### Setting the volume per atom of RbGeI2Br (Cm) by varying the strain along [001] under uniaxial stress

The task is to find the strain along [001] under uniaxial stress at which RbGeI2Br (Cm) has a volume per atom of 40.077 Å³, to within 0.060 Å³. Each run uses PBEsol in VASP. Runs can only be done at 0, +1.2, +2.4 and +3.6 %. Nothing in between is available.

A first run at 0 % gives a value of 38.857 Å³.

So far the result is too low. It is known that stretching a crystal usually gives it more volume. This points to +2.4 % as the next setting, and it gives 39.632 Å³.

Joining the last two results by a straight line gives about +3.8 % for the target. At +3.6 %, the nearest setting, the result is 40.056 Å³.

The target of 40.077 Å³ is met within the tolerance, and the search finishes after three runs.